## Dependence of the basal-plane Drude plasma energy of MoSi2 (I4/mmm) on pressure

The aim is the pressure that brings the basal-plane Drude plasma energy of MoSi2 (I4/mmm) to 2.292 eV within 0.008 eV. The calculations use PBEsol in GPAW 26.7.0. Calculations are available only at 0, 3, 6 and 12 GPa.

A first run at 0 GPa returns 2.215 eV. Because the first run, at the end of the range, produced a value below the target, the search continued on the only side left. The run at 6 GPa gave 2.296 eV. The result meets the target of 2.292 eV within the tolerance, ending the search after two runs. An interpolation between the runs puts the setting for exactly 2.292 eV at about 5.70 GPa.